# Finding the share of Br replaced by Cl that gives Sc2PBr3 (P4/mmm) a chosen Young's modulus

Calculations with PBE in GPAW are used to answer one question: at which share of Br replaced by Cl does Sc2PBr3 (P4/mmm) reach a Young's modulus of 82.7 GPa, within 0.5 GPa? The available settings are limited to 0, 33.3, 66.7 and 100 %. Other settings cannot be computed.

At 100 %, the starting point, the value comes out as 90.7 GPa. The first setting tried was the outermost one available. The value it produced was too high. Only one direction is left open. The next run uses 66.7 % and returns 86.0 GPa. A linear estimate from the last two runs puts the target at about 43 %. The closest setting we can use is 33.3 %, and it gives 82.7 GPa. The result lies within the tolerance, so no further runs are needed.